At which thickness of a film with (110) faces does the ionisation energy of AlSb (zinc blende) come to 5.264 eV, within 0.003 eV? I tried to answer this with HSE06 calculations in VASP 6.6.1. The geometries were relaxed beforehand, using PBEsol. Only the following settings could be computed: 4.4, 8.7, 13.1 and 17.4 Å.

At 4.4 Å, the result is 5.595 eV.
At the edge of the available range, the first setting gives a value above the target. The search is thus restricted to one side. Setting 13.1 Å is tried next and yields 5.271 eV.
Right direction, not far enough. The next run, at 17.4 Å, gives 5.263 eV.
This falls within the tolerance, and I stopped there.